Which of 13 crystals of four elements has a minimum direct gap of 2.32 eV, within 0.09 eV? The minimum direct gap is calculated with PBE in GPAW, one candidate at a time. All crystal structures had first been relaxed with PBEsol. Each candidate's mean atomic mass is known beforehand, as listed below.

| candidate | mean atomic mass (u) |
|---|---|
| ZnCd3HgS5 (Cm) | 76 |
| BaZrAl2O6 (R32) | 38 |
| Si3Ge2PbN8 (Pm) | 39 |
| Sr2ScTaO6 (Amm2) | 50 |
| YInH6O6 (P-6) | 22 |
| Sr2ZrSnO6 (Fm-3m) | 48 |
| HfAg4Se2S2 (P-42_1m) | 92 |
| Al2InAs2P (P3m1) | 58 |
| Al2GaInP4 (Cm) | 45 |
| SrSnPCl (R3m) | 68 |
| SrZrAl2O6 (P4/mmm) | 33 |
| TiSnPb2O6 (Amm2) | 68 |
| MgCd3TeSe3 (P3m1) | 91 |

The choice is guided by earlier results for crystals of four elements: where the mean atomic mass is higher, the minimum direct gap is mostly smaller.

Calculated first, Al2InAs2P has a minimum direct gap of 0.93 eV. Below the target. A lower mean atomic mass is tried with SrZrAl2O6 (33 u), which gives 2.35 eV. With this result the search is complete: this crystal meets 2.32 eV.